### Ba2HfTiO6 (P4/mmm): choosing the biaxial strain in the (100) plane to reach a given minimum direct gap

The question here is at which biaxial strain in the (100) plane the minimum direct gap of Ba2HfTiO6 (P4/mmm) reaches 2.400 eV, within 0.004 eV. I answered it with r2SCAN calculations in VASP. Only a fixed set of settings could be run, namely 0, +0.75, +1.5 and +2.25 %.

A first run at +2.25 % resulted in 2.320 eV. At the extreme setting used first, the result came out too low. This left settings on one side only, and the following run, at +1.5 %, gave 2.346 eV. According to a linear estimate, the target lies at about -0.06 %. The run at 0 %, as close to this as the settings allow, gave 2.400 eV. Since this value lies within the tolerance, no further runs were needed, and the search took three runs in total.